### AlGaAsP (R3m): setting the density by adjusting the share of Ga replaced by In

You wanted to know what share of Ga replaced by In brings the density of AlGaAsP (R3m) to 4.06 g/cm³, give or take 0.02 g/cm³. I ran PBEsol calculations in ABINIT to find out. I should mention that I'm limited to 0, 33.3, 66.7 and 100 %, and runs at any other setting aren't possible.

I started at 66.7 %, which gave 4.17 g/cm³.

That is above the target. To see which way the value moves, a second run was needed, and at 33.3 % it gave 4.05 g/cm³. That falls within the tolerance, so no further runs were needed.